For SiBi12O20 (I23), the pressure is sought at which the minimum direct gap equals 3.578 eV within 0.007 eV. All runs use mBJ in VASP. The geometries used here come from an earlier relaxation with PBEsol. Of all possible settings, only 0, 3, 6 and 9 GPa are covered by calculations.

The first run, at 9 GPa, gives 3.533 eV.

Too low a value at the very first setting, which lies at one end of the range, leaves settings on one side only. Of these, 6 GPa is tried next and gives 3.574 eV.

With that, the result lies within the tolerance, and the search stops after two runs.